# A crystal with the target density among crystals of space group Pmmm

I want to find which of 15 crystals of space group Pmmm has a density of 10.495 g/cm³, within 0.400 g/cm³. I calculate the density one candidate at a time with PBEsol in GPAW. I already have the mean atomic mass for all candidates, as follows.

| candidate | mean atomic mass (u) |
|---|---|
| NiRu3 | 90 |
| SiGeSn2O8 | 39 |
| HfTi2TaSi4 | 71 |
| Hf2TaNbSi4 | 93 |
| FeCoAuPd | 105 |
| TiMnGa2 | 61 |
| AlCuAgPt | 98 |
| FeNiPt2 | 126 |
| CoNiIrW | 123 |
| ZrTaGe2 | 104 |
| Zn4Cu2AuRh | 86 |
| ZrTaC2 | 74 |
| CaZn2SbN | 61 |
| ZrTiH2 | 35 |
| ZrTaSi2 | 82 |

Earlier results for crystals of space group Pmmm show that those with a higher mean atomic mass mostly have a higher density. I use this to guide the choice.

The first candidate is AlCuAgPt, and its density comes out as 11.467 g/cm³.

To bring the value down I go to a lower mean atomic mass: NiRu3 at 90 u gives 11.847 g/cm³.

Against the rule of thumb, NiRu3 takes the value further from the target. So the mean atomic mass is not the only factor, and the search continues. To bring the value down I go to a lower mean atomic mass: ZrTaSi2 at 82 u gives 8.294 g/cm³.

The last two results define a straight line that reaches the target at a mean atomic mass of about 87 u. Of the candidates not yet calculated, Zn4Cu2AuRh (86 u) is closest, and its result is 10.684 g/cm³.

So this is the one, found after four runs.